We look for the biaxial strain in the (111) plane that brings the density of Ge (diamond) to 5.20 g/cm³, to within 0.01 g/cm³, calculating with LDA in VASP 6.6.1. Only the settings -1.6, -0.8, 0, +0.8 and +1.6 % were available for the calculations.

The search begins at 0 %, with a result of 5.33 g/cm³. The value so far is too high. Since stretching a crystal usually lowers its density, the next setting should lie on the side that corrects this, so we try +0.8 %, which gives 5.27 g/cm³. A straight line through the last two runs reaches the target at about +1.73 %. The nearest available setting is +1.6 %, which gives 5.20 g/cm³. That is close enough to the target of 5.20 g/cm³, and the search stops after three runs.